Search over pressure for a target volume per atom in Na3Sb (P6_3/mmc)

At what pressure does the volume per atom of Na3Sb (P6_3/mmc) come to 28.281 Å³, within 0.090 Å³? To answer this, we carried out r2SCAN calculations with VASP 6.6.1. The setting can take only the values 0, 0.5, 1 and 1.5 GPa, and no other values were available for the calculations.

At 0 GPa, the first calculation yields 29.025 Å³. Our value is too high. We know that pressure lowers the volume per atom, so the next setting to try is 1 GPa, and it yields 27.750 Å³. The linear estimate based on the last two runs is about 0.58 GPa. At 0.5 GPa, the nearest setting available, the result is 28.326 Å³. This is within the tolerance, so the search is complete.